The aim of this search is the share of Ga replaced by Al that brings the mean nearest-neighbour distance of GaInAsP (P3m1) to 2.5025 Å within 0.0004 Å. All runs use PET-OMat-S in UPET 0.3.1. Runs are possible only at 0, 33.3, 66.7 and 100 %, so the answer has to come from these settings.

I started at 0 %, which gives 2.5131 Å. Since the first value, taken at one end of the available settings, was too high, the remaining candidates all lie on a single side. Next comes 66.7 %, and it gives 2.5028 Å. This is within the tolerance, so I stopped the search after two runs.